**Searching crystals of space group P-1 for a given mean nearest-neighbour distance**

I wanted to find, among 13 crystals of space group P-1, one with a mean nearest-neighbour distance of 2.011 Å give or take 0.040 Å. Each candidate was calculated in turn with PBEsol in VASP. These are the candidates and their mean atomic mass, which I already had.

| candidate | mean atomic mass (u) |
|---|---|
| Sr2ZrHfP4 | 71 |
| K2SnSe3 | 72 |
| ZrHfGe2O8 | 45 |
| Y4Al2Si4SnPb | 71 |
| Pt4Se3S | 131 |
| LiMn3CrO8 | 27 |
| NaMnO2 | 27 |
| La2FeCoO6 | 49 |
| TaVO5 | 45 |
| Sr4Hf3NbO12 | 59 |
| VW2MoSi8 | 62 |
| PdPt3Se4S4 | 95 |
| Na5H7Se4O18 | 21 |

Among crystals of space group P-1, a higher mean atomic mass has mostly gone with a larger mean nearest-neighbour distance in earlier results. I relied on that when picking candidates.

I started with K2SnSe3, which gives 2.791 Å. Since the value is too high, the next choice is Na5H7Se4O18, whose mean atomic mass is lower at 21 u. The result is 1.513 Å. That is too low. The next candidate has a higher mean atomic mass. It is Sr4Hf3NbO12, at 59 u, and it gives 2.142 Å. The straight line through the last two points hits the target around a mean atomic mass of 51 u. La2FeCoO6 is closest among the rest, with 49 u, and gives 2.009 Å. So this crystal is the answer, after four runs.